### Screening crystals that contain magnesium for a chosen volume per atom

The task is to find which of 13 crystals that contain magnesium has a volume per atom of 31.2 Å³, within 0.9 Å³. The volume per atom is calculated for one candidate at a time, with PBE in VASP 6.6.1.

The table below lists the known mean atomic mass of each candidate.

| candidate | mean atomic mass (u) |
|---|---|
| Mg5TlO4 (P4/mmm) | 38.99 |
| Mg3H (P6_3/mcm) | 18.48 |
| Mg3S2 (R-3m) | 27.41 |
| MgI (WC type) | 75.60 |
| Mg3Te (P1) | 50.13 |
| Mg3CdS2 (P-3m1) | 41.57 |
| MgBe2S3 (P-3m1) | 23.08 |
| MgC2 (fluorite) | 16.11 |
| MgBe2I6 (P1) | 89.30 |
| Mg2B3 (Pm-3m) | 16.21 |
| Mg3Cd2Te5 (P1) | 93.57 |
| Mg7Se (I422) | 31.14 |
| Mg2SeS4 (R-3m) | 36.55 |

Within crystals that contain magnesium, the volume per atom is mostly larger where the mean atomic mass is higher. This rule from earlier results directs the search.

Mg3Te is calculated first. It gives 24.2 Å³.

Too low a value calls for a higher mean atomic mass. The next candidate is MgI, at 75.60 u. The result is 31.3 Å³.

This is within the tolerance. This crystal is the one sought.